At which pressure does the lattice parameter c of CdSiSbN (P3m1) come to 6.549 Å, within 0.002 Å? Calculations with PBE in VASP 6.6.1 answer this. Runs are available only at the following settings: 0, 0.5, 1 and 1.5 GPa.

The search starts at 0 GPa, which gives 6.565 Å.

Status: too high. Because pressure usually shortens the lattice parameters, the search moves to 0.5 GPa, which yields 6.549 Å. This satisfies the tolerance, so no further runs are needed. Total: two runs.